Using LAK in VASP, the band gap is calculated for candidates from 12 crystals of space group R3m in turn until one lies within 0.100 eV of 3.670 eV. Before the present calculations, each structure was relaxed with PBEsol.

Each candidate's mean atomic mass is known beforehand and is given in the table below.

```
candidate,mean atomic mass (u)
Zn5SeS4,53.4
Al3In2As2P3,55.3
Li4ZnRh2Pb,63.3
Hg5SeS4,121.0
Cd5SeS4,76.9
ScAlN2,25.0
MnZnTe2,93.9
AlBAs2,46.9
InNO3,35.4
Y2Pd2SiTe,91.1
Ta3Nb2C5,78.9
In2SbAs,106.6
```

The candidates are crystals of space group R3m. For such crystals of space group R3m, earlier results link a higher mean atomic mass with a smaller band gap in most cases. The choice relies on this link.

The search starts with AlBAs2, which gives 0.993 eV. The result is too low, so the next candidate has a lower mean atomic mass: ScAlN2, at 25.0 u. It gives 3.689 eV. The result matches the target of 3.670 eV within the tolerance, so this crystal is the one sought.